Here the strain along [001] under uniaxial stress is varied until the Fermi velocity of TaC (rock salt) lies within 0.010 ×10⁵ m/s of 9.742 ×10⁵ m/s. Every run uses r2SCAN and the unnamed program. Runs are available at 0, +1.2, +2.4 and +3.6 % only, so the answer must be sought among these settings.

We begin at 0 % and obtain 10.007 ×10⁵ m/s. The opening run, at an extreme setting, gave too high a value. That leaves settings on a single side. Next is +1.2 %, with a result of 9.920 ×10⁵ m/s. The straight line through the last pair of points crosses the target at about +3.7 %, so the next run is at +3.6 %, the nearest setting. It yields 9.743 ×10⁵ m/s. This is within the tolerance, so the search stops here.

The runs described above are listed in the table below, in the order in which they were carried out.

```
strain (%)  mean Fermi velocity (×10⁵ m/s)
0                                   10.007
1.2                                  9.920
3.6                                  9.743
```